Target: a minimum direct gap of 0.42 eV for HgI2 (2H-MoS2 type), within 0.02 eV. Parameter: isotropic strain. Method: r2SCAN+rVV10 in the unnamed code. Settings other than -4.21, 0, +1.4 and +4.21 % cannot be run.

A first calculation at +1.4 % yields 0.82 eV.

The result exceeds the target. A second run at +4.21 %, needed to establish the direction, yields 0.91 eV.

The last step went in the wrong direction, so the next run is at −4.21 %, on the other side. It gives 0.43 eV.

This meets the target of 0.42 eV within the tolerance, and the search stops here.